Selecting from crystals that contain hafnium by shear modulus

Among 9 crystals that contain hafnium, we looked for a shear modulus of 17.1 GPa, within 2.0 GPa. The shear modulus was computed with SevenNet-0 in SevenNet 0.13.0 for one candidate at a time. We list below the mean nearest-neighbour distance of each candidate. The values come from earlier calculations.

| candidate | structure | mean nearest-neighbour distance (Å) |
|---|---|---|
| ZrHf3Se8 | Amm2 | 2.7266 |
| Hf2TiNbO8 | Pmmm | 2.0478 |
| BaCaHf2O6 | Fm-3m | 2.2498 |
| HfTi2Ni3Sn3 | Imm2 | 2.5699 |
| Hf3Si3N8 | C2 | 1.8071 |
| ZrHf5C2 | C2 | 2.2713 |
| HfTiRuN3 | Imm2 | 2.0843 |
| Zr4HfC2O3 | R-3m | 2.2848 |
| YHfNi4 | F-43m | 2.6154 |

The choice of candidates followed a trend from earlier results for crystals that contain hafnium. In these, the shear modulus mostly falls as the mean nearest-neighbour distance rises.

For Hf3Si3N8, the first candidate, the shear modulus is 69.7 GPa. To lower the result, we chose Zr4HfC2O3, whose mean nearest-neighbour distance is larger (2.2848 Å). This gives 43.3 GPa. The value is too high. The next candidate, HfTi2Ni3Sn3, has a larger mean nearest-neighbour distance of 2.5699 Å and gives 40.2 GPa. The result exceeds the target. ZrHf3Se8, with its larger mean nearest-neighbour distance of 2.7266 Å, gives 17.0 GPa. The result is within the tolerance, so the search ends with this crystal after four runs.